We search 14 crystals that contain lanthanum for a density of states near the Fermi level of 0.460 states/eV per atom within 0.030 states/eV per atom. The density of states near the Fermi level of each candidate is calculated separately with PBE in CP2K.

The mean nearest-neighbour distance of each candidate is known from earlier calculations. The values are listed below.

| candidate | structure | mean nearest-neighbour distance (Å) |
|---|---|---|
| LaPdBiSb | P4/nmm | 3.0357 |
| La4Se3 | R-3m | 3.0376 |
| La2Y2Si3 | P-6m2 | 2.7900 |
| La2Ga4Pd3Ir | P4mm | 2.6884 |
| LaLu2TiO6 | P3m1 | 2.2175 |
| LaCo2B2 | I4/mmm | 2.2045 |
| LaScPb | I4/mmm | 3.2238 |
| LaIrSi3 | I4mm | 2.5535 |
| LaIrGe3 | I4mm | 2.6183 |
| LaYMgOs | F-43m | 3.1558 |
| LaRhGe3 | I4mm | 2.6150 |
| LaNi4Cu | P-6m2 | 2.5504 |
| LaSi2 | I4_1/amd | 2.6249 |
| CaLaTi2O6 | Fm-3m | 2.1254 |

We rely on a trend found in earlier results for crystals that contain lanthanum. A larger mean nearest-neighbour distance there mostly comes with a higher density of states near the Fermi level. This trend informs which candidate to try.

Candidate 1 is LaIrSi3. Its density of states near the Fermi level is 0.319 states/eV per atom. Since the value is too low, La2Ga4Pd3Ir is taken next for its larger mean nearest-neighbour distance of 2.6884 Å. The result is 0.828 states/eV per atom. From a straight line through the last two results, the target lies at a mean nearest-neighbour distance of about 2.5909 Å. The next candidate is LaRhGe3, with 2.6150 Å. Its result is 0.326 states/eV per atom. A straight line through the last two results puts the target at a mean nearest-neighbour distance of about 2.6346 Å. Of the remaining candidates, LaSi2 comes nearest, with 2.6249 Å. It gives 0.451 states/eV per atom. This crystal meets the target within the tolerance. The search is complete.